Runs with PBE in CP2K 2026.2 were used to locate the biaxial strain in the (001) plane at which the minimum direct gap of SiGe (zinc blende) equals 1.51 eV to within 0.01 eV. Runs are restricted to the following settings: -2.25, -1.5, -0.75 and 0 %.

A first calculation at 0 % returns 1.44 eV.

The opening run was at the limit of the settings and gave too low a value. All other settings are therefore on the same side, and -0.75 % came next. It returned 1.51 eV.

That is within the tolerance, so the search stops here.